### Crystals of space group P1 screened by band gap

Calculations with PBE in GPAW 26.7.0 are used to find which of 13 crystals of space group P1 has a band gap of 1.972 eV. Candidates are taken one by one, and a deviation of up to 0.200 eV is accepted. The structures come from an earlier relaxation with PBEsol. The mean atomic mass of every candidate is known beforehand:

```
candidate       mean atomic mass (u)
AlGa2In2Sb5                   100.49
Al12BiSb2As3P6                 49.45
Sn2Sb2Te5                     124.33
Fe4Sb3AsS4                     65.99
Ga12BiSb2As3P6                 70.82
Si4Ge4SnPb3                    95.26
GeCO4                          24.77
Zn4Si2GeSnN8                   38.82
NaCa2LiSi2H2O8                 18.52
Si3Sn5                         84.73
In12BiSb2As3P6                 93.37
MgZnSi2S6                      33.82
SiGeN2O                        28.95
```

Among crystals of space group P1, a higher mean atomic mass mostly goes with a smaller band gap, according to earlier results. The search uses this as a guide.

Ga12BiSb2As3P6 is calculated first. The result is 0.000 eV. That is too low, so the next candidate has a lower mean atomic mass: MgZnSi2S6, with 33.82 u. It gives 2.667 eV. A straight line through the last two results reaches the target at a mean atomic mass near 43.46 u. Next is Zn4Si2GeSnN8, closest at 38.82 u, which gives 1.937 eV. That settles it: this is the crystal that was looked for.